Calculations with SevenNet-0 in SevenNet are used to find a suitable pressure for HfTiO4 (P-4m2). The target is a volume per atom of 9.558 Å³. The tolerance is 0.060 Å³. Only the settings 0, 5, 10 and 20 GPa are available for runs.

The first run is at 10 GPa. It gives 10.035 Å³. The value so far is too high. Since pressure lowers the volume per atom, the next setting is taken from the side this points to. That setting is 20 GPa. It gives 9.542 Å³. This meets the tolerance. The workflow ends the search. An interpolation between the runs puts the exact value of 9.558 Å³ at about 19.68 GPa.